For 11 crystals that contain carbon, the aim is to find one with an effective electron mass of 0.318 mₑ (tolerance 0.010 mₑ). The effective electron mass was obtained one candidate at a time, using PBEsol in the unnamed plane-wave code.

Values of band gap known from earlier calculations are listed below for each candidate:

| candidate | structure | band gap (eV) |
|---|---|---|
| SnC2O6 | C222 | 2.34 |
| Si4SnC5 | I-4m2 | 1.04 |
| ZrSiC2 | R3m | 0.94 |
| MgZn3C4N8 | R-3m | 1.92 |
| Mg3BeC2 | Pn-3m | 0.66 |
| HfSi4C5 | I-4m2 | 0.50 |
| Ca3MgC8 | Immm | 1.65 |
| Na2CO3 | C2/m | 3.95 |
| Na5LiC6 | Imm2 | 3.31 |
| GeC | zinc blende | 1.52 |
| GeC7 | P-43m | 2.29 |

Previous results on crystals that contain carbon were used as a guide. For these, a larger band gap has mostly been accompanied by a larger effective electron mass.

For Si4SnC5, taken as the first candidate, 0.294 mₑ is obtained.

Too low a value is obtained, so the search moves to a larger band gap. GeC, at 1.52 eV, gives 0.320 mₑ.

This crystal meets the tolerance and is the one that was looked for.